Which of the crystals of space group P-62m has the band gap we are after?

The task is to find, among 10 crystals of space group P-62m, a crystal whose band gap is 1.23 eV within 0.09 eV. We use HSE06 in VASP 6.6.1 and calculate one candidate after the other. The atomic positions and cell shapes were relaxed with PBEsol first. The table below lists the mean atomic mass of each candidate, which is already known.

```
candidate	mean atomic mass (u)
SrSb	104.7
K5AgTe3	76.2
K5CuSe3	55.1
Hf3Sb2S3	109.4
FeNiSb	78.8
Ti3Pt3Si2Ge	95.3
SrP	59.3
NaS	27.5
LiY3Se2S3	58.6
K5LiSe3	48.8
```

Among crystals of space group P-62m, earlier results show the band gap mostly falling as the mean atomic mass rises: a higher mean atomic mass usually means a smaller band gap. This guides the search.

The first candidate is LiY3Se2S3, and its band gap comes out as 3.14 eV. The value is too high, so we choose SrSb, which has a higher mean atomic mass of 104.7 u. The calculation gives 0.00 eV. Fitting a straight line through the last two results, the target lies near a mean atomic mass of 86.6 u. So we try FeNiSb, with a mean atomic mass of 78.8 u, and obtain 0.00 eV. The value is too low, so we choose SrP, which has a lower mean atomic mass of 59.3 u. The calculation gives 1.20 eV. This lies within the tolerance of the target, so we have found our crystal.